The Young's modulus of crystals that contain copper and the search for a given value

Which of 9 crystals that contain copper has a Young's modulus of 132 GPa, within 3 GPa? To find out, I calculated the Young's modulus of the candidates one at a time with HSE06 in VASP. As a starting point, here are the formation energies of the candidates from earlier calculations.

| candidate | formation energy (eV/atom) |
|---|---|
| CuScO2 (R-3m) | −2.58 |
| ScCuS2 (R-3m) | −1.44 |
| Sc2CuAgO4 (P-6m2) | −2.51 |
| AlCuTe2 (I-42d) | −0.51 |
| Y2CuAgO4 (P-6m2) | −2.51 |
| Ga2CuAgO4 (P-6m2) | −1.39 |
| Al2CuAgO4 (P-6m2) | −2.15 |
| Al2CuAuSe4 (I-4) | −0.71 |
| AlCuSe2 (I-42d) | −0.82 |

To choose the next candidate, I relied on earlier results for crystals that contain copper: those with a higher formation energy mostly show a lower Young's modulus. I began with ScCuS2, whose Young's modulus came out as 39 GPa. That is too low, so I took a crystal with a lower formation energy next: CuScO2, with a formation energy of −2.58 eV/atom. It gave 132 GPa. That result identifies the crystal I was looking for, and no further candidates were examined.